The question was which of 8 crystals of three elements has a minimum direct gap of 6.3 eV, within 0.1 eV. The minimum direct gap had to be calculated with HSE06+D3(BJ) in VASP 6.6.1 for one candidate at a time. Before these calculations, the structures were relaxed with PBE+D3(BJ).

The mean atomic mass is already known for every candidate and is listed below:

\begin{tabular}{lrr}
\hline
candidate & structure & mean atomic mass (u) \\
\hline
SbAsF6 & Pm & 38.83 \\
BiSb3Te6 & Pm & 133.99 \\
Bi3SbTe6 & Cm & 151.43 \\
BiSbBr6 & C2 & 101.27 \\
CuAsBr4 & C2/m & 76.35 \\
La2SeS2 & P-3m1 & 84.18 \\
Cd2AsI & R3m & 106.66 \\
Cd3SeS2 & P-3m1 & 80.05 \\
\hline
\end{tabular}

Among crystals of three elements, a higher mean atomic mass has mostly gone together with a smaller minimum direct gap in earlier results, and this guided the search.

Starting with Bi3SbTe6, I obtained a minimum direct gap of 0.4 eV. As the value was too low, I moved to SbAsF6, whose mean atomic mass of 38.83 u is lower. It gave 6.4 eV. At 6.4 eV, SbAsF6 meets the target of 6.3 eV, and no further runs were needed after two runs.